# Reaching a set volume per atom in Zr2HfGeO8 (P1) by changing the strain along [100] under uniaxial stress

Target: a volume per atom of 11.29 Å³ for Zr2HfGeO8 (P1), with a tolerance of 0.01 Å³. We vary the strain along [100] under uniaxial stress and calculate each case with PET-MAD-S 1.6 in UPET 0.3.1. Any run has to use one of -1.5, -0.75, 0, +0.75 and +1.5 %. Settings in between are not available.

Starting from 0 %, we obtain 11.24 Å³. The current value is too low, and stretching a crystal usually gives it more volume. So the next run uses +0.75 %. The result is 11.29 Å³. That is inside the tolerance. No further runs are needed.